Sought is the crystal among 13 films with (101) faces with an ionisation energy of 8.644 eV, within 0.200 eV. The ionisation energy is calculated one candidate at a time with r2SCAN in the unnamed plane-wave code. The table below lists the band gap of every candidate, as obtained in earlier calculations.

| candidate | crystal structure | film | band gap (eV) |
|---|---|---|---|
| MgTaNbO6(101) | P-42_1m | 8.4 Å | 3.26 |
| ZrSO(101) | P4/nmm | 9.3 Å | 1.66 |
| LaNbO4(101) | I4_1/a | 9.7 Å | 4.57 |
| SrAlGaS4(101) | P4/nbm | 9.2 Å | 3.01 |
| CaMoO4(101) | I4_1/a | 14.2 Å | 3.95 |
| Si2Sn(101) | I4_1/amd | 12.0 Å, H-capped | 0.76 |
| CaWO4(101) | I4_1/a | 9.5 Å | 4.82 |
| Sr3Al2O6(101) | I4/mmm | 11.0 Å | 2.82 |
| SiO2(101) | P4_12_12 | 12.3 Å | 6.37 |
| LaZnPO(101) | P4/nmm | 10.9 Å | 1.33 |
| HfSnO4(101) | I4_1/amd | 9.7 Å | 2.62 |
| GeO2(101) | P4_12_12 | 4.1 Å | 4.35 |
| Bi2TeO2(101) | I4/mmm | 3.8 Å | 1.09 |

Among films with (101) faces, a larger band gap has mostly been found together with a higher ionisation energy in earlier calculations, and the search is guided accordingly.

An ionisation energy of 6.377 eV is obtained for CaWO4(101), the first candidate. The result is too low. SiO2(101), whose band gap is larger at 6.37 eV, follows and gives 8.663 eV. With two runs made in total, this crystal is identified as the one sought.